### Crystals that contain indium: selection by band gap

Among 11 crystals that contain indium, a crystal is sought whose band gap equals 4.50 eV, within 0.10 eV. Each candidate is calculated in turn with PBE0 in the unnamed code. Structural relaxation preceded the calculations and was carried out with r2SCAN.

Known values of the mean atomic mass for all candidates appear in the table below.

| candidate | structure | mean atomic mass (u) |
|---|---|---|
| GaInBiAs | R3m | 117.11 |
| In2Au2SeS3 | C2 | 99.84 |
| GaInN2 | P3m1 | 53.14 |
| YSc2InN4 | I4/mmm | 43.71 |
| GaInCu2Te4 | I-4 | 102.75 |
| Ga2In3As5 | Imm2 | 85.85 |
| In5AsP3N | Imm2 | 75.60 |
| GaInCu2O4 | C2/m | 46.95 |
| AlInO3 | R-3c | 37.96 |
| In5Sb2P3 | R3m | 91.05 |
| In3AsP2 | Imm2 | 80.22 |

Earlier results for crystals that contain indium show that those with a higher mean atomic mass mostly have a smaller band gap, and this guides the choice. The search starts with In2Au2SeS3, whose band gap is found to be 2.92 eV. This is too low, so a crystal with a lower mean atomic mass comes next: In5AsP3N, whose mean atomic mass is 75.60 u. It gives 1.10 eV. With In5AsP3N, the value moves away from the target despite the rule of thumb, so the mean atomic mass cannot be all that counts. The search proceeds. Since the result falls short of the target, the next candidate is AlInO3, with a lower mean atomic mass of 37.96 u. Its result is 4.50 eV. That crystal meets the target of 4.50 eV, and the search stops here.